Which biaxial strain in the (0001) plane puts the band gap of Mo2SeS3 (P-3m1) at 0.293 eV, within 0.009 eV? Calculations with LDA in SIESTA 5.4.2 settle it. Runs are only available at 0, +1, +2 and +3 %.

First run at 0 %, result 0.476 eV. The value from the first run, at the edge of the available settings, is too high. That leaves one direction only, and +1 % gives 0.451 eV. Right direction, but not far enough, so next is +2 %: 0.429 eV. That moved the right way but too little. At +3 % I get 0.288 eV. That is within the tolerance, so the search stops here. An interpolation between the runs puts exactly 0.293 eV at about +2.96 %.